The task: find the strain along [001] under uniaxial stress at which InAg9AuSn (P4mm) has a uniaxial stress of 0.79 GPa, give or take 0.10 GPa. Calculations with PBEsol, run in VASP 6.6.1, will answer it. Keep in mind that runs can only be done at the following settings: -2, -1, +1 and +2 %.

Our first try is at -2 %, and it gives -1.19 GPa. So far the value is too low. Since more stretching needs more tensile stress, the next setting should lie on the side this points to, so we try +1 %. It gives 0.19 GPa.

Next, we draw a straight line through the last two points. It meets the target near +2.3 %, so we run at +2 %, the closest setting, and get 0.74 GPa. We are now within the tolerance, which ends the search after three runs.